# Which strain along [001] under uniaxial stress gives HfTiCN (P4/mmm) the wanted mean nearest-neighbour distance

The task is to find the strain along [001] under uniaxial stress at which HfTiCN (P4/mmm) has a mean nearest-neighbour distance of 2.167 Å, to within 0.004 Å. The calculations use PET-OMAD-S in UPET 0.3.1. The calculations can be set up for the following settings and no others: -1.6, -0.8, 0, +0.8 and +1.6 %.

Starting at 0 % gives 2.184 Å. The value so far is too high. Since stretching a crystal usually moves its atoms apart, the next run uses -1.6 %. It gives 2.150 Å. A straight line through the last two points hits the target at about -0.80 %. At -0.8 %, the closest available, we obtain 2.167 Å. This meets the target of 2.167 Å within the tolerance, and the search stops.